## Finding the strain along [11-20] under uniaxial stress that gives CdHgS2 (P3m1) a chosen mean nearest-neighbour distance

Problem: find the strain along [11-20] under uniaxial stress for which the calculated mean nearest-neighbour distance of CdHgS2 (P3m1) lies within 0.001 Å of 2.539 Å. Method: PBEsol, in VASP. Only the following settings are available for runs: -2, -1, 0, +1 and +2 %.

The run at -1 % comes first and gives 2.533 Å. Our current result is too low. We know that stretching a crystal usually moves its atoms apart, and this tells us to move to 0 %. There the value is 2.536 Å. A straight line through the last two runs reaches the target at about +1.0 %. The nearest available setting is +1 %, which gives 2.537 Å. From a straight line through the last two points we estimate +3.0 %. The closest setting available is +2 %, giving 2.539 Å. We have reached the target of 2.539 Å within the tolerance, which ends the search.